### Screening crystals of space group I2_12_12_1 by density

We look for a density of 2.73 g/cm³, to within 0.10 g/cm³, among 14 crystals of space group I2_12_12_1, calculating the candidates one by one with PBEsol in VASP.

The table below lists the known mean atomic mass of each candidate.

```
candidate  mean atomic mass (u)
GaInAsN                      68
AsNO                         35
InCuPI                       84
SnSeS                        77
SiSeS                        46
InAgTeSe                    107
PNO                          20
AlCuBrN                      46
HfSiGeN4                     48
GeSeS                        61
InCuSiO4                     39
MgSiAsP                      40
GaSbAsN                      70
LiGaSeS                      47
```

For crystals of space group I2_12_12_1, earlier results suggest that the density is mostly higher where the mean atomic mass is higher. We let this guide the search.

We start with InAgTeSe, which gives 5.93 g/cm³. To bring the result down, we choose HfSiGeN4, whose mean atomic mass is lower at 48 u. The calculation gives 7.24 g/cm³. The rule of thumb fails for HfSiGeN4, whose result lies further from the target. So the mean atomic mass is not all that counts. We continue. To bring the result down, we choose AsNO, whose mean atomic mass is lower at 35 u. The calculation gives 3.85 g/cm³. That is too high, so next comes a crystal with a lower mean atomic mass: PNO, whose mean atomic mass is 20 u. It gives 2.68 g/cm³. Its value matches the target of 2.73 g/cm³ within the tolerance, so this is the crystal the search was meant to find.